**Adjustment of the minimum direct gap of NaF (rock salt) by variation of the thickness of a film with (001) faces**

It is to be determined at which thickness of a film with (001) faces a minimum direct gap of 7.653 eV ± 0.007 eV is obtained for NaF (rock salt). HSE06@PBE calculations are run in GPAW for this. The crystal structures had been relaxed with PBE before these calculations. The runs are restricted to 4.7, 7, 9.4 and 11.7 Å.

A starting run at 4.7 Å yields 7.540 eV.

Too low a value was returned by the first run, made at an extreme setting. This left settings on a single side, of which 9.4 Å was taken next. It gave 7.657 eV. The target of 7.653 eV is reached within the tolerance. No further settings were tried.